The search determines the biaxial strain in its plane at which the film height of ZrPtSe2S2 (single layer) reaches 3.248 Å to within 0.005 Å, using PET-OMat-S calculations in UPET. Values exist only at -0.75, 0, +0.75 and +1.5 %, with no intermediate settings.

The first run, at 0 %, gives 3.214 Å. This is too low, and the direction is not yet known, so a second run is made at +1.5 %, giving 3.142 Å. A straight line through the last two runs reaches the target at about -0.71 %, and the nearest available setting, -0.75 %, gives 3.248 Å. The result matches the target of 3.248 Å within the tolerance, so the search ends after three runs.